At which biaxial strain in the (001) plane does the mean nearest-neighbour distance of Fe4Ni3Pt (C2/m) reach 2.5274 Å, to within 0.0010 Å? Calculations with PET-OMat-S in UPET 0.3.1 can answer that. The search is confined to -1, 0, +1 and +2 %, as these are the only settings at which runs can be made.

A first calculation is made at 0 %. It returns 2.5187 Å.

It is well established that stretching a crystal usually moves its atoms apart. Given that the current value is too low, +1 % is the natural next choice, and it yields 2.5269 Å.

That meets the target within the tolerance, so no further runs are needed.